The question is simple: for which biaxial strain in the (010) plane does the mean nearest-neighbour distance of Ag3Sn (Pmmn) come to 2.849 Å, within a margin of 0.003 Å? Calculations with PBEsol in VASP supply the answer. Any answer has to come from a short list, since runs are available at 0, +1.5, +3 and +4.5 % and nowhere in between.

The first run, at 0 %, gives 2.917 Å. The search began at an extreme setting, and the result came out too high. That leaves settings on one side only. Trying +3 % next gives 2.881 Å. A straight line through the last two runs reaches the target at about +5.7 %. The nearest available setting is +4.5 %, which gives 2.849 Å. The result is within the tolerance, so the search finishes after three runs.